Which of 13 crystals of space group F-43m has a maximum zone-centre phonon frequency without LO shift of 792 cm⁻¹, within 20 cm⁻¹? I worked through them one at a time with MACE-MPA-0 calculations in MACE.

I collected the mean nearest-neighbour distance of the candidates from earlier calculations in this table:

```
candidate   mean nearest-neighbour distance (Å)
ZnAl4CdO8                                1.9527
TiAlCuRh                                 2.6388
BaNaZrNbO6                               2.2150
MnAlFeAu                                 2.6336
ScNbIr6B                                 2.2471
ScTaIr6B                                 2.2428
FeCoIrSi                                 2.5253
ScVIr6B                                  2.2298
MnCoOsSi                                 2.5139
InCuAgAu                                 2.8300
ZnCdNi4O8                                1.9946
EuHfTiPbO6                               2.1641
K2MgSiO4                                 2.1130
```

Among crystals of space group F-43m, a larger mean nearest-neighbour distance has mostly gone with a lower maximum zone-centre phonon frequency without LO shift in earlier results. I relied on that when picking candidates.

1. I began with ZnCdNi4O8. Its maximum zone-centre phonon frequency without LO shift comes out at 608 cm⁻¹.
2. That is too low. The next candidate has a smaller mean nearest-neighbour distance. It is ZnAl4CdO8, at 1.9527 Å, and it gives 787 cm⁻¹.

So this crystal is the answer, after two runs.